Objective: a mean nearest-neighbour distance of 2.86 Å ± 0.03 Å among 14 crystals of four elements. Method: r2SCAN+rVV10 in VASP, one candidate per run. The mean atomic mass is already known for all candidates and is listed as follows.

```
candidate    structure  mean atomic mass (u)
YAl4GaN6          P3m1                    29
AlBSbN           P-6m2                    43
V3WTe7Se            Pm                   109
AlGa2P2N          Imm2                    40
Co3PdPt2O6        C2/m                    64
ScGe2SbTe5         R3m                   106
Rb2CaH2Cl2      P4/mmm                    41
NbWMo2Se8        P-6m2                    92
ScGeSbSe4          R3m                    79
Ca2TaBiO6         Pmm2                    57
KIn9CoNi         P-6m2                    99
Ni2Bi2Se3S3         R3                    87
Mo4Te5Se2S          Cm                   101
NiIClO8             R3                    32
```

For crystals of four elements, earlier results link a higher mean atomic mass to a mostly larger mean nearest-neighbour distance. The next candidate is chosen on that basis. Run 1: NbWMo2Se8, 2.55 Å. The value falls short of the target. Next is ScGe2SbTe5, which has a higher mean atomic mass (106 u). Result: 2.87 Å. This crystal meets the target, and no further candidates need to be checked.